Finding a crystal with a target minimum direct gap among crystals of space group R-3

Which of 8 crystals of space group R-3 has a minimum direct gap of 2.2 eV, within 0.1 eV? We calculate the minimum direct gap one candidate at a time with PBE in VASP. For each candidate, the formation energy is known from earlier calculations and is shown below.

| candidate | formation energy (eV/atom) |
|---|---|
| ZrMnO3 | -2.57 |
| La2AlGaO6 | -2.99 |
| CaLa2TiO6 | -3.29 |
| Y2AlGaO6 | -2.98 |
| NbBiH2O6 | -1.25 |
| La4Hf3O12 | -3.54 |
| Sc2AlGaO6 | -2.88 |
| NiSnO3 | -1.19 |

Among crystals of space group R-3, a higher formation energy has mostly gone with a smaller minimum direct gap in earlier results, and the search uses this as a guide. We begin with La2AlGaO6, which gives 4.4 eV. Too high. The next choice is NbBiH2O6, whose formation energy of -1.25 eV/atom is higher, and its result is 1.2 eV. The result falls short of the target. We move to a lower formation energy and take ZrMnO3 (-2.57 eV/atom), which yields 2.2 eV. With this, the crystal that was looked for is found.